# Target band gap for Al2SeS (Pmn2_1) and the strain along [001] under uniaxial stress that yields it

Search for Al2SeS (Pmn2_1): at what strain along [001] under uniaxial stress is the band gap equal to 1.714 eV, within 0.004 eV? Each run is a PBE calculation in VASP. Runs are available only at -1, -0.5, 0, +0.5 and +1 %.

Run 1 at −1 % gives 1.693 eV.

The first run used the setting at the end of the range, and its value was too low. Only settings on one side remain. The next run uses −0.5 % and gives 1.714 eV. This is within the tolerance. The search ends.